**Matching a specified surface energy among films with (010) faces that contain molybdenum**

Using UPET and PET-MAD-S 1.6, the surface energy is calculated for candidates from a set of 13 films with (010) faces that contain molybdenum, one at a time, until a value within 0.070 J/m² of 3.255 J/m² is found.

For each candidate, the mean nearest-neighbour distance from earlier calculations is as follows.

```
candidate       crystal structure    film  mean nearest-neighbour distance (Å)
Mo2Si3Ge(010)                Amm2   4.6 Å                                2.500
WMo(010)                     Cmmm  13.5 Å                                2.690
W2MoN3(010)                    Cm   8.6 Å                                2.108
WMoSi2Ge2(010)               Cmmm   4.0 Å                                2.555
TaWMo(010)                   Cmmm  13.5 Å                                2.711
Ti2Mo2CN(010)                Imm2   4.2 Å                                2.081
Nb2WMo(010)                  Cmmm   9.1 Å                                2.719
W2MoSi5Ge(010)                 Cm   9.1 Å                                2.539
MoAs(010)                    Pnma  10.1 Å                                2.477
NaMoO3F(010)               P2_1/m   3.7 Å                                1.860
NbMo5(010)                   Cmmm   4.5 Å                                2.566
HfMoAs4(010)                   Cm   5.0 Å                                2.519
W3Mo(010)                    Immm   4.5 Å                                2.604
```

In earlier results for films with (010) faces that contain molybdenum, crystals with a larger mean nearest-neighbour distance mostly also had a higher surface energy, and this is used to direct the search. The first candidate is NaMoO3F(010). Its surface energy is 0.351 J/m². Since the value falls short of the target, the search moves to a larger mean nearest-neighbour distance. TaWMo(010), at 2.711 Å, gives 3.228 J/m². This is the crystal that was looked for. No further candidates are examined.